Search for the biaxial strain in the (010) plane that brings the mean nearest-neighbour distance of Al4SbAs3 (Cm) to 2.4851 Å, within 0.0009 Å, using SevenNet-l3i5+D3(BJ) calculations in SevenNet 0.13.0. Possible settings for the runs: -0.5, 0, +0.5 and +1 % only.

Began at 0 % and got 2.4922 Å.
The result is too high, and stretching a crystal usually moves its atoms apart. Moved to -0.5 % accordingly, which gives 2.4856 Å.
That meets the target of 2.4851 Å within tolerance. No further runs needed.